### Locating a crystal of specified effective electron mass among crystals with the half-Heusler structure

The task is to find, among 9 crystals with the half-Heusler structure, one with an effective electron mass of 1.1 mₑ to within 0.1 mₑ. Candidates are calculated one by one with PBEsol in FLEUR. The geometries were taken from an earlier relaxation with PBE.

For each candidate, the minimum direct gap has already been calculated. The values are as follows.

```
candidate  minimum direct gap (eV)
ZrCoP                        1.997
HfNiSi                       1.129
ZrCoAs                       1.928
HfPtSi                       2.099
KNaO                         1.888
HgHF                         1.238
ZrSO                         1.496
HfPtGe                       1.060
ZrPtGe                       1.718
```

The choice is guided by earlier results for crystals with the half-Heusler structure, in which a larger minimum direct gap is mostly accompanied by a larger effective electron mass.

For HgHF, the first candidate, the effective electron mass comes out at 0.2 mₑ.

With the result below the target, ZrPtGe follows, having a minimum direct gap of 1.718 eV, which is larger. Its result is 1.1 mₑ.

This crystal meets the target within the tolerance and is the one sought, found after two runs.